**Finding a crystal with a chosen change in volume per atom among point defects in crystals that contain arsenic**

Calculations with PBEsol in VASP 6.6.1 are used to find, among 11 point defects in crystals that contain arsenic, one whose change in volume per atom is -0.522 % within 0.090 %. Candidates are taken one at a time.

Values of the distance to the site's neighbours for all candidates, obtained in earlier calculations, are collected in the table below.

| candidate | crystal structure | defect | mean distance to neighbours (Å) |
|---|---|---|---|
| GaInAs2 | P-4m2 | 25% Sn | 2.66 |
| AlGa2As2P | Cm | 25% Cd, −1% biaxial strain in the (001) plane | 2.57 |
| Al2In3Sb3As2 | R3m | 11.1% Sn | 2.73 |
| AlIn2Sb2As | P3m1 | Ge-doped, +2% biaxial strain in the (0001) plane, cell of 24 atoms | 2.66 |
| In4AsP3 | P-43m | Sn-doped, cell of 32 atoms | 2.71 |
| Ga2AsP | P-4m2 | C-doped, cell of 32 atoms | 2.02 |
| KNaMg2As2 | Pmm2 | S-doped, −1.5% biaxial strain in the (100) plane, cell of 24 atoms | 2.57 |
| GaIn3AsP3 | Pmm2 | 16.7% Cd | 2.54 |
| AlGaInAs3 | Pmm2 | 25% Zn | 2.44 |
| Al6InAs2P5 | Imm2 | 10% Ge | 2.46 |
| Ga6Sb5As | Pmm2 | In-doped, cell of 24 atoms | 2.78 |

For point defects in crystals that contain arsenic, previous results indicate that the distance to the site's neighbours and the change in volume per atom tend to rise together, a larger distance to the site's neighbours mostly accompanying a larger change in volume per atom. The next candidate is chosen with this in mind.

For Al6InAs2P5 with 10% Ge, the first candidate, the change in volume per atom comes out at 1.123 %. This is too high, so the next candidate has a smaller distance to the site's neighbours: C-doped Ga2AsP, with 2.02 Å. It gives -3.102 %. This is too low, so the next candidate has a larger distance to the site's neighbours: AlGaInAs3 with 25% Zn, with 2.44 Å. It gives -0.518 %. AlGaInAs3 with 25% Zn meets the target with -0.518 %.